The work function of NiPdSiGe (Pmn2_1) as the thickness of a film with (100) faces is varied

In this exercise we ask at which thickness of a film with (100) faces the work function of NiPdSiGe (Pmn2_1) reaches 4.396 eV, within 0.001 eV. We answer the question with PBE calculations in CP2K 2026.2. Keep in mind that runs are available only at 5, 6.7, 8.4 and 10 Å, so the answer has to be one of these values.

We begin with a run at 5 Å, which gives 4.312 eV.

Run one took an extreme setting and fell short. Settings on one side are all that is left. Trying 6.7 Å gives 4.333 eV.

The last step went in the right direction but not far enough, so we go on to 8.4 Å, which gives 4.396 eV.

The result is within the accepted tolerance, so we can stop.